This search goes through 8 crystals that contain lanthanum to find one with a formation energy of -2.3387 eV/atom within 0.1000 eV/atom. The calculations use PBEsol in VASP, one crystal at a time.

The mean atomic mass of each candidate is already known and is listed in the following table.

```
candidate      structure  mean atomic mass (u)
LaTiAlGeO6         F-43m                    38
La2AuPt3Si3Sn         P1                   126
LaFe4Sb12           Im-3                   107
LaLuZr2O7           Imma                    55
LaMnGa2           P4/mmm                    83
LaRu2Ge2          I4/mmm                    97
LaNi3B2           P6/mmm                    56
SrLaCuO4            Cmmm                    51
```

In earlier results for crystals that contain lanthanum, crystals with a higher mean atomic mass were mostly found to have a higher formation energy. This is taken into account when selecting the next candidate.

We start with La2AuPt3Si3Sn, which gives -0.9121 eV/atom. The result lies above the target. We therefore move to a lower mean atomic mass and calculate LaRu2Ge2 (97 u), which yields -0.6820 eV/atom. The result for LaRu2Ge2 moved away from the target, against the rule of thumb. The mean atomic mass is evidently not all that counts, and the search continues. Since the value is too high, the next candidate is LaNi3B2, with a lower mean atomic mass of 56 u. Its result is -0.3670 eV/atom. This does not follow the rule of thumb: LaNi3B2 takes the result away from the target. Other factors besides the mean atomic mass play a part, and the search goes on. Since the value is too high, the next candidate is SrLaCuO4, with a lower mean atomic mass of 51 u. Its result is -2.3507 eV/atom. Since this is within the tolerance of the target, no further crystals need to be examined.